**Finding the biaxial strain in the (001) plane that gives ScGaIn4N6 (C2/m) the wanted volume per atom**

I searched for the biaxial strain in the (001) plane that gave ScGaIn4N6 (C2/m) a volume per atom of 12.065 Å³ within 0.010 Å³, calculating each setting with MACE-MPA-0 in MACE. The set of settings open to calculation was -2.4, -1.6, -0.8 and 0 %, and nothing else.

The starting point was −2.4 %, and the run there gave 11.985 Å³. Since stretching a crystal usually gives it more volume and the current value was too low, the next run went to −0.8 %. That run gave 12.164 Å³. A linear estimate from the previous two points gave about −1.68 %. I ran the nearest available setting, −1.6 %, which gave 12.072 Å³. Since that was close enough to 12.065 Å³, no further runs were needed.